## Screening crystals with the rock-salt structure by minimum direct gap

Our search covers 8 crystals with the rock-salt structure. The target is a minimum direct gap of 3.992 eV with a tolerance of 0.200 eV. Each step is one calculation with N12 in VASP.

Earlier calculations give the volume per atom of each candidate. The table below lists these values.

```
candidate  volume per atom (Å³)
SrO                       16.84
PbTe                      34.14
BaO                       20.80
BeO                        5.81
CaO                       13.45
GaN                        9.22
AlN                        8.02
PbSe                      28.99
```

We can make use of earlier results for crystals with the rock-salt structure. In those, the volume per atom and the minimum direct gap mostly move in opposite directions, so a larger volume per atom points to a smaller minimum direct gap. The first candidate is AlN, which gives 5.982 eV. Too high. To bring the value down, we move to a larger volume per atom. The next candidate is CaO with 13.45 Å³, and it gives 4.024 eV. CaO gives 4.024 eV, and the target is met. In all, two runs were needed.